Films that contain oxygen screened by electron affinity

Task: among 13 films that contain oxygen, find one with an electron affinity of 4.764 eV (tolerance 0.100 eV). Method: PBEsol, in VASP 6.6.1, one candidate per run. Values of band gap from earlier calculations are as follows.

```
candidate         crystal structure                     film  band gap (eV)
YIn2Cu3O6(010)                 C2/m                   10.1 Å           0.87
MgZnCdO3(11-20)                P3m1                    4.6 Å           1.17
NbCoO4(110)                    C2/m                    7.2 Å           0.24
Sr2InPO6(110)                 Fm-3m                    5.4 Å           1.96
LiScO2(001)                P4_12_12                    9.9 Å           3.47
Si6SO11(10-11)                    –   14 Å, S at the surface           1.25
GaInCu2O4(10-10)              P-3m1                    8.2 Å           0.39
La2MgTiO6(010)               P2_1/c                    8.4 Å           3.03
Si6SeO11(10-11)                   –  14 Å, Se at the surface           1.36
LaTaO4(110)                    C2/m                    7.7 Å           4.24
ZrO2(100)                  P4_2/nmc                   10.8 Å           3.42
ZrGeO4(100)                    Cmmm                    9.8 Å           0.62
MgGeO3(001)                    C2/m                    6.2 Å           2.97
```

In earlier results for films that contain oxygen, the electron affinity is mostly smaller where the band gap is larger. This is used to select among the candidates.

1. The first candidate is ZrO2(100). Its electron affinity: 2.372 eV.
2. The result falls short of the target. Next: Si6SeO11(10-11), whose band gap is smaller (1.36 eV). Result: 4.721 eV.

The target is 4.764 eV, and this crystal meets it. Total: two runs.